Dependence of the minimum direct gap of SiGe5N8 (F-43m) on the biaxial strain in the (001) plane

This section determines the biaxial strain in the (001) plane that brings the minimum direct gap of SiGe5N8 (F-43m) to 1.754 eV, to within 0.010 eV, using PBEsol as implemented in CP2K. Before these calculations, the structures had been relaxed with PBE. Calculations are available only at the settings -3, -2, -1 and 0 %.

Starting at 0 %, the calculation produces 1.783 eV. First run: extreme setting, value too high. Only the settings on one side remain, so -2 % comes next. Result: 1.649 eV. The runs at -2 % and 0 % enclose the target, so -1 %, which lies between them, is tried next and gives 1.718 eV. No setting satisfies the tolerance in this case. The results for -1 % and 0 %, which are neighbours among the available settings, bracket the target of 1.754 eV without either coming close enough. The best of them is 0 %, with 1.783 eV. On a straight line between the two results, the target corresponds to about -0.4 %.